We search for the strain along [001] under uniaxial stress that brings the mean nearest-neighbour distance of NbW2MoSe8 (Pmm2) to 2.5534 Å, allowing 0.0007 Å, using rev-vdW-DF2 in VASP 6.6.1. Calculations can be done at -2, -1, 0, +1 and +2 % only, which sets the resolution of the answer.

The first run, at +2 %, gives 2.5548 Å.

So far the result is too high. It is known that stretching a crystal usually moves its atoms apart. This points to +1 % as the next setting, which yields 2.5531 Å.

This is within the tolerance, so the search stops here.

Between the calculated points, 2.5534 Å itself would fall at roughly +1.18 %.